To find the strain along [010] under uniaxial stress giving BaCaCd4Sb4 (P2/m) a volume per atom of 32.07 Å³ (tolerance 0.03 Å³), a series of PET-OMat-S calculations was run in UPET. Runs are limited to 0, +1.5, +3 and +4.5 %.

The first run, at +4.5 %, gives 32.25 Å³. Stretching a crystal usually gives it more volume, and the value so far is too high. The next run accordingly uses +3 % and yields 32.05 Å³. The result is within the tolerance, so no further runs are needed. Total: two runs.